Matching a wanted density within crystals that contain tungsten: a computational search

This search covers 9 crystals that contain tungsten and targets a density of 16.11 g/cm³ within 0.30 g/cm³. The density is calculated for each candidate in turn, with MACE-MPA-0 in MACE.

We list the known mean atomic mass for each candidate here.

```
candidate  structure  mean atomic mass (u)
MnWAs         P4/nmm                104.57
NbWB2           Amm2                 74.59
NiW3           Fm-3m                152.55
TiWC             R3m                 81.24
NbWSi3Ge          Cm                 72.27
AlGaW6          Pm-3                149.97
Al7Pt3WMo       P312                 87.83
TiWSi4          Cmmm                 57.34
TiWSi2Ge2       P4mm                 72.19
```

We are guided by a trend from earlier results for crystals that contain tungsten: a higher mean atomic mass mostly comes with a higher density.

The first result, for Al7Pt3WMo, is 9.68 g/cm³.

The value is too low, and AlGaW6, having a higher mean atomic mass of 149.97 u, is therefore examined. It gives 16.02 g/cm³.

This crystal is the one we were looking for, and the search ends here after two runs.